Data for Co3Ni3Cu2 (R-3m): maximum atomic spin moment against pressure

Sought: the pressure that gives Co3Ni3Cu2 (R-3m) a maximum atomic spin moment of 1.791 μB, within 0.004 μB. All runs were made with PBEsol in FLEUR. The structures used here were obtained beforehand by relaxation with PBE. No settings other than 0, 5, 10 and 20 GPa were considered in the calculations.

At 10 GPa, the first run yields 1.828 μB. As the value is too high and a single run gives no direction, a further run at 20 GPa is required. It gives 1.789 μB. The deviation from the target is within the tolerance. The search was therefore closed. From an interpolation between the runs, exactly 1.791 μB is expected at about 19.49 GPa.